**Finding a crystal with a set defect formation energy among point defects in crystals that contain tantalum**

Runs with LDA in GPAW are used to find a crystal with a defect formation energy of 5.09 eV, within 0.20 eV. There are 9 point defects in crystals that contain tantalum to choose from, and they are calculated one at a time. For each candidate, the maximum shift of a host atom is already known from previous calculations. The table collects these values.

```
candidate    crystal structure                                             defect  max. shift of a host atom (Å)
Ta2Si                   I4/mcm                       Si vacancy, cell of 23 atoms                          0.075
TaWMo3P5                  P3m1   Mo-on-P antisite (site 4 of 5), cell of 30 atoms                          0.353
Ta2NbC3                  P-3m1                       Nb vacancy, cell of 23 atoms                          0.102
TaB2                    P6/mmm                   H interstitial, cell of 25 atoms                          0.061
TaNbWC3                   I4mm                 W-on-Ta antisite, cell of 30 atoms                          0.048
TiTaNbC3                  I4mm                       Ti vacancy, cell of 29 atoms                          0.075
Ti4TaNb2Al9               Pmmm  Ta-on-Nb antisite (site 1 of 2), cell of 32 atoms                          0.011
Ti2TaRu3                P4/mmm                Ta-on-Ti antisite, cell of 24 atoms                          0.024
Ba3SrTa2O9               P-3m1          O vacancy (6-fold site), cell of 29 atoms                          0.179
```

Within point defects in crystals that contain tantalum, the defect formation energy is mostly higher where the maximum shift of a host atom is larger. This rule from earlier results directs the search.

The first candidate is the W-on-Ta antisite in TaNbWC3. Its defect formation energy comes out as 1.65 eV.

The result is too low. So the search turns to a larger maximum shift of a host atom. The choice is the O vacancy in Ba3SrTa2O9, at 0.179 Å. Its result is 6.63 eV.

The straight line through the last two results points to a maximum shift of a host atom of about 0.138 Å. The next candidate is the Nb vacancy in Ta2NbC3, at 0.102 Å. Its value is 4.98 eV.

This is within the tolerance. This crystal is the one sought.